This brief looks among 8 crystals of three elements for one with a bulk modulus of 54 GPa, with a tolerance of 5 GPa. Runs use PBE+rVV10L in VASP, one candidate at a time.

I start from the mean nearest-neighbour distances of the candidates, which earlier calculations provide:

```json
[
  {"candidate": "Zn2TeSe", "structure": "P3m1", "mean nearest-neighbour distance (Å)": 2.5217},
  {"candidate": "SiCO4", "structure": "F-43m", "mean nearest-neighbour distance (Å)": 1.4104},
  {"candidate": "In2AsP", "structure": "P-4m2", "mean nearest-neighbour distance (Å)": 2.6021},
  {"candidate": "Sc3GaC", "structure": "Pm-3m", "mean nearest-neighbour distance (Å)": 2.4197},
  {"candidate": "Sc3GaSi", "structure": "Pm-3m", "mean nearest-neighbour distance (Å)": 2.6813},
  {"candidate": "Sc3GaGe", "structure": "Pm-3m", "mean nearest-neighbour distance (Å)": 2.7063},
  {"candidate": "Ti3InN4", "structure": "Pm-3m", "mean nearest-neighbour distance (Å)": 2.1872},
  {"candidate": "Ga2AsP", "structure": "P-4m2", "mean nearest-neighbour distance (Å)": 2.4100}
]
```

Within crystals of three elements, earlier results link a larger mean nearest-neighbour distance to a lower bulk modulus in most cases. I let this steer the search. The first candidate is SiCO4, and its bulk modulus comes out as 180 GPa. That is too high, so I turn to a crystal with a larger mean nearest-neighbour distance: Ga2AsP, at 2.4100 Å. It gives 72 GPa. A straight line through the last two results puts the target at a mean nearest-neighbour distance of about 2.5766 Å. Of those left, In2AsP comes nearest (2.6021 Å), and it gives 56 GPa. This is the crystal I was looking for, so the search ends here.